The task is to find, among 15 bismuth-doped crystals, a crystal with a change in volume per atom of 1.94 %, give or take 0.10 %. Calculations with r2SCAN, carried out in the unnamed plane-wave code, are made for one candidate after another.

From earlier calculations, we know the distance to the site's neighbours of each candidate. The values are collected in the table below.

```
candidate      crystal structure                      defect  mean distance to neighbours (Å)
CdGeP2                     I-42d  Bi-doped, cell of 40 atoms                           2.6694
Zn3Ag3Sn2                   Pmm2  Bi-doped, cell of 32 atoms                           3.1565
Pt2Ge                       P31m  Bi-doped, cell of 54 atoms                           2.7865
WO3                       P2_1/c  Bi-doped, cell of 32 atoms                           2.0713
HfTi3O8                       Cm  Bi-doped, cell of 36 atoms                           2.1744
AlGa5As3P3                    Pm  Bi-doped, cell of 24 atoms                           2.6090
CdSnO3                       R-3  Bi-doped, cell of 40 atoms                           2.2251
Cd4Te3S                     Pmm2  Bi-doped, cell of 32 atoms                           2.8297
HgSe                 zinc blende  Bi-doped, cell of 32 atoms                           2.7923
Ca3SiO                      Imma  Bi-doped, cell of 40 atoms                           3.4158
BaYAgTe3                    Cmcm  Bi-doped, cell of 36 atoms                           3.0565
BeSiN2                    Pna2_1  Bi-doped, cell of 64 atoms                           2.1313
TiNb2N3                     Cmcm  Bi-doped, cell of 24 atoms                           2.4034
In2CuAgTe2Se2                 C2  Bi-doped, cell of 32 atoms                           2.8246
Cu2SiS3                       Cc  Bi-doped, cell of 36 atoms                           2.6438
```

In earlier results for bismuth-doped crystals, a larger distance to the site's neighbours has mostly been accompanied by a smaller change in volume per atom. We use this trend to decide which of the candidates to examine. We start with Bi-doped HfTi3O8, for which the calculation gives 3.86 %. Being above the target, the result points toward a larger distance to the site's neighbours, so we calculate Bi-doped CdGeP2 (2.6694 Å) and find 2.54 %. Drawing a straight line through the two latest results, we expect the target near a distance to the site's neighbours of 2.8944 Å. The closest remaining candidate is Bi-doped Cd4Te3S (2.8297 Å), which yields 0.30 %. Being below the target, the result points toward a smaller distance to the site's neighbours, so we calculate Bi-doped Pt2Ge (2.7865 Å) and find 2.00 %. Because this result meets the target of 1.94 % within the tolerance, this crystal is the one the search was after.